At which share of Br replaced by I does CsPbBr3 (cubic perovskite) have a mean nearest-neighbour distance of 3.33 Å, to within 0.01 Å? Calculations with r2SCAN in GPAW are used to answer this. We can run the calculations at 0, 33.3, 66.7 and 100 %, and at no other settings.

Starting at 0 %, the calculation gives 3.22 Å.

Too low at the extreme setting means the remaining settings are all on one side. The next run uses 66.7 % and returns 3.33 Å. Here the result falls within the tolerance around the target 3.33 Å, and the search ends.